Using HSEsol in VASP, runs at several settings of the share of Al replaced by Ga are made until the band gap of AlAs (zinc blende) lies within 0.060 eV of 0.893 eV. Before these calculations, all structures had been relaxed with PBE. The available settings are limited to 0, 25, 50, 75 and 100 %.

A first calculation at 50 % gives 1.617 eV.

This lies above the target, and the direction is not yet known. The second run, at 75 %, gives 1.305 eV.

Moving further in the same direction, to 100 %, gives 0.934 eV.

This meets the target of 0.893 eV within the tolerance, and no further runs are needed.